Biaxial strain in the (0001) plane and the maximum zone-centre phonon frequency without LO shift of Si5GeC6 (P3m1)

Calculations with SevenNet-l3i5 in SevenNet 0.13.0 were run to find the biaxial strain in the (0001) plane that brings the maximum zone-centre phonon frequency without LO shift of Si5GeC6 (P3m1) to 906 cm⁻¹, within 2 cm⁻¹. For this search, the permitted settings are -4.5, -3, -1.5 and 0 % and no others.

At 0 %, the first run gives 870 cm⁻¹. A value that is too low, from a first run at an extreme setting, leaves settings on one side only. Next in line was −3 %, which gave 897 cm⁻¹. According to a straight line through the last two runs, about −4.0 % should meet the target. The run at −4.5 %, the closest setting, gives 907 cm⁻¹. The target of 906 cm⁻¹ is met within the tolerance, and no further runs are needed.